Task: find the biaxial strain in the (001) plane at which the volume per atom of Al4CoNiPt2 (Amm2) reaches 13.24 Å³, within 0.03 Å³. Each run calculates the volume per atom with r2SCAN in the unnamed code. Runs are possible only at 0, +1.5, +3 and +4.5 %.

The first run, at +3 %, gives 13.48 Å³. With the value too high, the search moves toward 0 % because stretching a crystal usually gives it more volume. That run gives 13.08 Å³. Drawing a straight line through the last two runs puts the target at about +1.2 %. The run at +1.5 %, nearest to it, gives 13.26 Å³. That is close enough to 13.24 Å³, and no further runs are made.